## Finding the biaxial strain in the (001) plane that gives Mg3ZnO4 (C2/m) the wanted minimum direct gap

Which biaxial strain in the (001) plane gives Mg3ZnO4 (C2/m) a minimum direct gap of 4.527 eV, within 0.020 eV? Calculations with r2SCAN in VASP 6.6.1 settle this. A relaxation with PBEsol provides the crystal structures for these calculations. We can run the calculations only at -3.6, -2.4, -1.2 and 0 %.

Starting at 0 %, we obtain 4.469 eV.
Our first run sits at an extreme setting, and its value comes out too low. Only settings on one side remain, so we try -2.4 % next, which gives 4.633 eV.
A straight line through the last two runs reaches the target at about -0.8 %. The nearest available setting is -1.2 %, which gives 4.559 eV.
The search ends without a match. The neighbouring settings -1.2 % and 0 % bracket 4.527 eV, yet both results miss the tolerance. -1.2 % comes closest at 4.559 eV, and linear interpolation between the two puts the target at about -0.8 %.